# Screening crystals of three elements by density

One at a time, 15 crystals of three elements are calculated with r2SCAN+D3(BJ)-ATM in the unnamed plane-wave code until one shows a density of 7.67 g/cm³, within 0.40 g/cm³.

The following table gives the known mean atomic mass of each candidate.

| candidate | structure | mean atomic mass (u) |
|---|---|---|
| TiSiO4 | I-4m2 | 23 |
| ZnCO3 | R-3c | 25 |
| GaIn3O6 | R32 | 51 |
| Ga2SeS2 | P-3m1 | 57 |
| ZnCdSe2 | R3m | 84 |
| Hf3SnS8 | P-3m1 | 76 |
| Li4Cl3F | Pm-3m | 19 |
| Au2IBr | I4_1md | 150 |
| GaInTe2 | P6_3mc | 110 |
| In4As3P | Cmm2 | 89 |
| Pt8SiGe3 | P4/mmm | 151 |
| NaMgF3 | cubic perovskite | 21 |
| CuInS2 | P-4m2 | 61 |
| CuIrMo2 | Pmm2 | 112 |
| WMoSe4 | Pmmn | 99 |

Among crystals of three elements, a higher mean atomic mass has mostly gone with a higher density in earlier results, and this guides the search.

Calculated first, Pt8SiGe3 gives 15.44 g/cm³.

Next, because the value is too high, comes Ga2SeS2, whose mean atomic mass of 57 u is lower. Its result is 4.15 g/cm³.

On a straight line through the two latest results, the target lies near a mean atomic mass of 86 u. Among the remaining candidates, ZnCdSe2 (84 u) is closest and yields 5.49 g/cm³.

Next, because the value is too low, comes GaInTe2, whose mean atomic mass of 110 u is higher. Its result is 5.46 g/cm³.

With GaInTe2, the result moved further from the target, against the guide, so the mean atomic mass alone does not settle the matter. The search goes on. With the result below the target, Au2IBr is chosen for its higher mean atomic mass of 150 u. It gives 7.90 g/cm³.

Since this is within the tolerance of the target value, this crystal is the one that was looked for, found after five runs.